Searching among crystals of space group Im-3 that contain antimony for a wanted volume per atom

My aim was to find a crystal among 14 crystals of space group Im-3 that contain antimony with a volume per atom of 24.61 Å³, allowing a deviation of 0.07 Å³. Each candidate was calculated separately with PET-OMat-S in UPET.

I started from the known mean atomic mass of the candidates, listed below.

| candidate | mean atomic mass (u) |
|---|---|
| CaCu4Sb12 | 103 |
| CaOs4Sb12 | 133 |
| SrFe4Sb12 | 104 |
| CoSb3 | 106 |
| NaFe4Sb12 | 100 |
| NaNi4Sb12 | 101 |
| FeSb3 | 105 |
| NaCo4Sb12 | 101 |
| NiSb3 | 106 |
| LaRu4Sb12 | 118 |
| BaFe4Sb12 | 107 |
| CaRu4Sb12 | 112 |
| CaFe4Sb12 | 101 |
| EuRu4Sb12 | 119 |

I chose the next candidate based on earlier results for crystals of space group Im-3 that contain antimony, where a higher mean atomic mass usually comes with a larger volume per atom.

The search started with CoSb3, whose volume per atom turned out to be 23.66 Å³.

To bring the result up, I went to LaRu4Sb12, which has a higher mean atomic mass (118 u). Its result was 24.32 Å³.

Since the result was below the target, I moved to a higher mean atomic mass and tried EuRu4Sb12 (119 u), which gave 24.36 Å³.

Because the result was too low, I looked for a higher mean atomic mass and chose CaOs4Sb12 at 133 u. I got 24.65 Å³.

That meets the target of 24.61 Å³ within the tolerance, so this is the crystal I wanted, found after four runs.